The aim is a mean nearest-neighbour distance of 2.616 Å for Al4CuAu (I422), within 0.001 Å, and the setting to vary is the strain along [001] under uniaxial stress. Each run is a PBEsol calculation in VASP. My calculations are limited to the following settings: -1, 0, +1 and +2 %.

My first calculation is at 0 %. It gives 2.607 Å. Since the value is too low and stretching a crystal usually moves its atoms apart, I shift to +2 %. The result there is 2.624 Å. From a straight line through the two latest points I estimate about +1.1 %. So I run at +1 %, the nearest setting available, and find 2.616 Å. This is close enough to the target of 2.616 Å, and the search ends after three runs.